## Screening zinc-doped crystals that contain oxygen for a target substitution energy

The task is to find which of 11 zinc-doped crystals that contain oxygen has a substitution energy of 5.021 eV, within 0.200 eV. We shall calculate the substitution energy with SevenNet-0 in SevenNet 0.13.0, taking one candidate after another. The table below lists the change in volume per atom of each candidate, taken from earlier calculations.

```
candidate,crystal structure,defect,change in volume (%)
AlAgO2,R-3m,"Zn-doped, cell of 28 atoms",1.56
TaNbAl2O8,Cm,"Zn-doped, cell of 36 atoms",2.40
Al2O3,R3m,"Zn-doped, cell of 35 atoms",1.81
InCu3O2,R-3m,"Zn-doped, cell of 24 atoms",-2.34
InCuO2,R-3m,"Zn-doped, cell of 28 atoms",-2.27
MgO,rock salt,"Zn-doped, cell of 32 atoms",0.44
TaAlO4,Cmmm,"Zn-doped, cell of 24 atoms",3.29
Mg2Al3GaO8,C2/m,"Zn-doped, cell of 28 atoms",0.49
SrLaGaO4,I4mm,"Zn-doped, cell of 35 atoms",1.06
ScAlIn2O6,R3,"Zn-doped, cell of 40 atoms",2.02
Al2GaInO6,R3,"Zn-doped, cell of 40 atoms",1.12
```

In earlier results for zinc-doped crystals that contain oxygen, the change in volume per atom and the substitution energy mostly rise together, with a larger change in volume per atom going with a higher substitution energy. This tells us which candidate to pick.

The search starts with Zn-doped InCuO2, for which we obtain 0.911 eV. We are below the target, so we go to Zn-doped Al2O3, whose change in volume per atom is larger at 1.81 %. This gives 4.616 eV. A linear estimate from the last two results suggests a change in volume per atom of about 2.26 %. Among those left, Zn-doped TaNbAl2O8 is nearest at 2.40 %. Its result is 5.481 eV. If we draw a straight line through the last two results, the target falls at a change in volume per atom of roughly 2.09 %. The closest remaining candidate is Zn-doped ScAlIn2O6 (2.02 %), which gives 4.946 eV. That is close enough to the target of 5.021 eV, so the search ends with this crystal.